### Which of the crystals of three elements comes closest to the wanted minimum direct gap

The goal is a minimum direct gap of 0.9 eV, within 0.1 eV, among 10 crystals of three elements. The candidates are calculated one by one with PBE in Quantum ESPRESSO.

From previous calculations we already know the formation energy of each candidate. These values are listed here.

```
candidate         structure  formation energy (eV/atom)
NaSbO3                  R-3                      −1.572
ZnWO4                  P2/c                      −1.908
Ca4HfO6                R-3c                      −3.035
LuYO3      cubic perovskite                      −2.897
Tl3ICl2               P-6m2                      −0.933
K8SeS3                Pm-3m                      −1.081
LaGaO3                 Imma                      −2.637
KCu7O4                 C2/m                      −0.500
Al4As3P               I-42m                      −0.525
TaNbO5                 I4mm                      −2.630
```

Among crystals of three elements, a higher formation energy has mostly gone together with a smaller minimum direct gap in earlier results. We use this to choose the next candidate.

A first calculation for Ca4HfO6 gives a minimum direct gap of 3.8 eV.

Because the result is too high, we choose KCu7O4 next, whose formation energy of −0.500 eV/atom is higher. Its value is 0.8 eV.

With this result the search is complete, as this crystal is the one we set out to find.